Tuning the density of Ti4Al2CN (P-3m1) by biaxial strain in the (0001) plane

The biaxial strain in the (0001) plane is sought at which Ti4Al2CN (P-3m1) has a density of 4.191 g/cm³, with a tolerance of 0.009 g/cm³. Calculations with PBEsol in VASP decide the question. Calculations are available only at the following settings: 0, +0.75, +1.5 and +2.25 %.

Run 1: at +0.75 %, result 4.207 g/cm³. Present result: too high. Relevant relation: stretching a crystal usually lowers its density. Next setting: +1.5 %. Result at +1.5 %: 4.164 g/cm³. Between the neighbouring settings +0.75 % and +1.5 % the result passes 4.191 g/cm³, yet both results lie outside the tolerance. The best available setting is +0.75 %, giving 4.207 g/cm³. A linear estimate puts the target at roughly +1.03 %.